Screening crystals that contain niobium for a chosen minimum direct gap

We have 14 crystals that contain niobium, and we want the one whose minimum direct gap comes to 1.0 eV, give or take 0.1 eV. Each candidate gets its own PBEsol calculation in VASP.

The table below lists the volume per atom for each candidate, taken from earlier calculations.

\begin{tabular}{lr}
\hline
candidate & volume per atom (Å³) \\
\hline
SrLi2Nb2O7 (I4/mmm) & 11.678 \\
YScNb2O8 (P2) & 11.566 \\
NbInTe2O2 (P2\_1) & 20.556 \\
TaNb2VO10 (P4mm) & 17.846 \\
TaNbP2O10 (Pm) & 13.361 \\
LuScTaNbO8 (P2) & 11.944 \\
Li2Nb2S3O3 (R3) & 14.613 \\
NbInO4 (P2/c) & 12.056 \\
Y3NbO7 (Cmcm) & 12.796 \\
LiNbS3 (Amm2) & 22.706 \\
Sr2ScNbO6 (I4/m) & 12.939 \\
TaNbGeO6 (P4\_2nm) & 12.222 \\
Ba3SrTaNbS9 (P3m1) & 26.596 \\
CsNb2BiO7 (P4/mmm) & 15.393 \\
\hline
\end{tabular}

We can use a trend from earlier results: among crystals that contain niobium, when the volume per atom goes up, the minimum direct gap mostly goes down. So when the minimum direct gap should be smaller, we pick a candidate whose volume per atom is larger. First up is TaNb2VO10, with a minimum direct gap of 0.2 eV. With the value below the target, Li2Nb2S3O3 is tried next for its smaller volume per atom of 14.613 Å³. The result is 1.0 eV. This is the crystal we were looking for, so the search ends here.